This search covers 13 crystals that contain tantalum and looks for an elastic constant C33 of 428 GPa within 20 GPa, using PET-MAD-S 1.6 as implemented in UPET 0.3.1 for one candidate after another.

From earlier calculations we already know the formation energy of every candidate. Here they are:

| candidate | structure | formation energy (eV/atom) |
|---|---|---|
| ZrTaNb4N6 | P3m1 | −1.430 |
| TaNbC2 | P4/mmm | −0.716 |
| TaV2N3 | R32 | −1.382 |
| Ta2Mo2Si7Ge | P4mm | −0.378 |
| TaNb2AlW4 | P4/mmm | 0.000 |
| Ti2TaWN2 | P4mm | −0.624 |
| Ta2VCN2 | P3m1 | −1.048 |
| Ta6NbC7 | R-3m | −0.729 |
| HfTa2C3 | P-3m1 | −0.885 |
| TaNbCN | P4/mmm | −0.896 |
| ZrTaNb2N4 | P-6m2 | −1.479 |
| TaWMoP3 | P3m1 | −0.683 |
| TaV6 | I4/mmm | 0.005 |

Earlier results for crystals that contain tantalum show that those with a higher formation energy mostly have a lower elastic constant C33. We use this to guide the choice among the candidates. We begin with Ta2VCN2 and obtain 747 GPa. That is too high, so next we take a crystal with a higher formation energy: Ta2Mo2Si7Ge, whose formation energy is −0.378 eV/atom. It gives 430 GPa. This is close enough to the target of 428 GPa, and the search ends with this crystal after two runs.